Tuning the band gap of LaBr3 (P6_3/m) by share of Br replaced by Cl

At what share of Br replaced by Cl does the band gap of LaBr3 (P6_3/m) come to 3.22 eV, within 0.02 eV? Calculations with PBE in FLEUR will settle this. The crystal structures were relaxed beforehand with PBEsol. The calculations are limited to a fixed set of settings, namely 0, 16.7, 66.7, 83.3 and 100 %, and no values in between are available.

Starting at 83.3 %, we find 3.69 eV. The value is above the target. With a single point the direction is not yet known, so a second run follows at 100 %. It gives 3.94 eV. If we draw a straight line through the last two points, it meets the target near 52 %. We take 66.7 %, the closest setting we have, and obtain 3.57 eV. A linear estimate from the last two runs puts the target at roughly 35 %. The nearest setting is 16.7 %, which gives 3.22 eV. This is within the tolerance, and the search is complete after four runs.